Among 16 crystals of four elements, we search for one with a minimum direct gap of 1.178 eV within 0.100 eV. Candidates are computed one by one using r2SCAN in GPAW. The structures used here come from relaxations with PBE.

The table below lists the known mean atomic mass of every candidate.

| candidate | structure | mean atomic mass (u) |
|---|---|---|
| ScTaGe2O6 | Fm-3m | 47 |
| ScAl2GaN4 | P4mm | 28 |
| ScAlIn2N4 | Cm | 45 |
| Al2Ga2Sb3As | Cm | 79 |
| Au2AsPO8 | C2 | 52 |
| LiScBi2O7 | C2 | 53 |
| Cs2Zn3SN2 | P6/mmm | 65 |
| Ca2TiSiO6 | P4/mmm | 25 |
| MgZnAl4O8 | F-43m | 23 |
| BaZnAsF | P4/nmm | 74 |
| Si2SnCO8 | P3 | 26 |
| MgAl2SiO6 | P-6m2 | 20 |
| K2NbSbO6 | Fm-3m | 39 |
| Zn2Hg2SeS3 | Pmm2 | 88 |
| Mg2ZnCdS4 | P4mm | 44 |
| CaPtB2O6 | R-3 | 35 |

Among crystals of four elements, a higher mean atomic mass has mostly gone with a smaller minimum direct gap in earlier results. The choice of candidates follows this trend.

1. Starting with MgZnAl4O8 yields 5.015 eV.
2. Next is Al2Ga2Sb3As, whose mean atomic mass of 79 u is higher. Its result is 0.630 eV.
3. The linear estimate for mean atomic mass is about 72 u. Of the remaining candidates, BaZnAsF (74 u) is nearest and returns 0.592 eV.
4. Against expectation, BaZnAsF moves the result away from the target, so more than mean atomic mass is at work. The search proceeds. Since the value is too low, Cs2Zn3SN2 is tried next, having a lower mean atomic mass of 65 u. It yields 0.535 eV.
5. The result for Cs2Zn3SN2 moved away from the target, against the rule of thumb, so mean atomic mass is not the only factor. The search continues. Next is LiScBi2O7, whose mean atomic mass of 53 u is lower. Its result is 1.139 eV.

The result matches the target of 1.178 eV, so this crystal is the one sought.